In this exercise, the density of states near the Fermi level of 13 films that contain nitrogen is calculated candidate by candidate with PBE in Quantum ESPRESSO, until one is found at 0.41 states/eV per atom within 0.01 states/eV per atom. Earlier calculations provide the mean nearest-neighbour distance for every candidate. These values are collected below.

\begin{tabular}{lrrr}
\hline
candidate & crystal structure & film & mean nearest-neighbour distance (Å) \\
\hline
VBiN2F2(010) & Cmmm & 15.1 Å & 2.0025 \\
Ca6Mg4N5(11-20) & – & 9 Å, Mg at the surface & 2.1611 \\
TaW2N3(10-10) & P-62c & 8.7 Å & 2.1442 \\
Zr2CN(110) & P4/mmm & 9.3 Å & 2.2382 \\
TaNbN2(10-10) & P-3m1 & 7.6 Å & 2.1593 \\
Ta3Mo3As2N4(10-10) & – & 8 Å, As at the surface & 2.2310 \\
HfN(001) & rock salt & 4.5 Å & 2.2407 \\
NbVCN(11-20) & P3m1 & 5.8 Å & 1.9976 \\
TaN(11-20) & WC type & 5.9 Å & 2.1162 \\
Zr2HfN3(10-10) & P-3m1 & 11.2 Å & 2.1823 \\
ZrTiN2(110) & P4/mmm & 4.5 Å & 2.1202 \\
RuWN(100) & P4/nmm & 7.1 Å & 2.2022 \\
Ba4Ca6N5(11-20) & – & 9 Å, Ba at the surface & 2.3686 \\
\hline
\end{tabular}

Among films that contain nitrogen, a larger mean nearest-neighbour distance has mostly gone together with a lower density of states near the Fermi level in earlier results. We use this tendency to choose among the candidates.

The search starts at Ca6Mg4N5(11-20), whose calculated density of states near the Fermi level is 0.38 states/eV per atom. Since the value is too low, the next candidate should have a smaller mean nearest-neighbour distance. We choose TaW2N3(10-10) (2.1442 Å), which gives 0.52 states/eV per atom. Since the value is too high, the next candidate should have a larger mean nearest-neighbour distance. We choose TaNbN2(10-10) (2.1593 Å), which gives 0.49 states/eV per atom. Consider what the calculations have established. By the guiding rule and the values already obtained, the sought crystal ought to have a mean nearest-neighbour distance lying between 2.1593 Å and 2.1611 Å. Among the candidates not yet examined, none does. The search therefore finds no crystal, and the nearest result remains 0.38 states/eV per atom for Ca6Mg4N5(11-20).